**Finding a crystal with a chosen substitution energy among point defects in crystals that contain iron**

In this example we had 13 point defects in crystals that contain iron and wanted to find one with a substitution energy of 0.24 eV, within 0.05 eV. We calculated the substitution energy with MACE-MPA-0 in MACE, one candidate at a time. For each candidate, the change in volume per atom was available from earlier calculations, and we gathered these values into the table below.

```
candidate,crystal structure,defect,change in volume (%)
FeNi2,I4/mmm,"Ru-doped, cell of 27 atoms",0.8
FeAs2,Pnnm,"Rh-doped, cell of 24 atoms",2.3
FeNiB2,Amm2,"Cu-doped, cell of 24 atoms",0.6
VFeRu2,Heusler,"Mo-doped, cell of 32 atoms",0.7
KFeTe2,C2/c,"Ni-doped, +3% biaxial strain in the (010) plane, cell of 32 atoms",-0.8
FeGe,P2_13,"In-doped, cell of 32 atoms",2.3
GaFe3,Cu3Au type,"Sn-doped, −0.75% biaxial strain in the (001) plane, cell of 32 atoms",1.3
NbAlFe2,Heusler,"Ta-doped, cell of 32 atoms",0.0
Fe2Co3Ge,P-3m1,"Ni-doped, cell of 36 atoms",-0.4
FeCo2Si,Heusler,"Ni-doped, cell of 32 atoms",-0.3
LaFe4P12,Im-3,"S-doped, cell of 34 atoms",0.0
FeCo,CsCl type,"Ru-doped, cell of 32 atoms",0.8
LiFeAs,P4/nmm,"Sn-doped, cell of 24 atoms",2.8
```

Our choice was guided by earlier results for point defects in crystals that contain iron. In those, a larger change in volume per atom had mostly come with a higher substitution energy.

Our first calculation was for Ni-doped KFeTe2, which gave −0.07 eV. This was too low, so next we chose a crystal with a larger change in volume per atom: Ni-doped FeCo2Si, whose change in volume per atom is −0.3 %. It gave 0.22 eV. The value lay within the tolerance, so this crystal was the one, and the search was complete after two runs.